I looked for a crystal among 12 crystals of space group Pmn2_1 with a longitudinal speed of sound of 4.6 km/s within 0.1 km/s, calculating one candidate at a time with PBEsol in VASP. The volume per atom for each candidate, from earlier calculations:

| candidate | volume per atom (Å³) |
|---|---|
| RbNaLi2O2 | 15.7 |
| FeAsI | 18.7 |
| In2TeS | 27.1 |
| NiPtSi2 | 13.4 |
| GaInSe2 | 23.7 |
| LiBiTeSe | 26.8 |
| TiWN | 11.8 |
| AlCuSe2 | 21.5 |
| Cd2TeSe | 31.1 |
| AlCuTe2 | 27.1 |
| GaHO2 | 7.8 |
| NiPdSi2 | 13.3 |

Earlier results for crystals of space group Pmn2_1 show that those with a larger volume per atom mostly have a lower longitudinal speed of sound. I used this to choose the candidates.

For In2TeS, the first candidate, the result is 3.0 km/s. Since the value is too low, the next choice is FeAsI, whose volume per atom is smaller at 18.7 Å³. The result is 5.0 km/s. The last two results give a linear estimate of about 20.4 Å³ for the volume per atom. Among the remaining candidates, AlCuSe2 is nearest at 21.5 Å³. It gives 4.6 km/s. That meets the target of 4.6 km/s, and the search stops after three runs.